**Search over thickness of a hydrogen-capped film with (311) faces for a target electron affinity in Ge (diamond)**

The task is to find the thickness of a hydrogen-capped film with (311) faces at which the electron affinity of Ge (diamond) reaches 3.06 eV, within 0.03 eV, using PBE calculations in CP2K 2026.2. Only the settings 3.5, 5.2, 7 and 8.7 Å were available for the runs.

At 8.7 Å, the first run yields 3.68 eV. Starting at the edge of the range produced a result that was too high. The search therefore continues on the one remaining side with 5.2 Å, for which the calculation gives 3.34 eV. Further along in the same direction, the run at 3.5 Å gives 3.06 eV. This is within the tolerance, and the search ends after three runs.

All runs described above are listed below in the order in which they were made.

```json
[
  {"thickness (Å)": 8.7, "electron affinity (eV)": 3.68},
  {"thickness (Å)": 5.2, "electron affinity (eV)": 3.34},
  {"thickness (Å)": 3.5, "electron affinity (eV)": 3.06}
]
```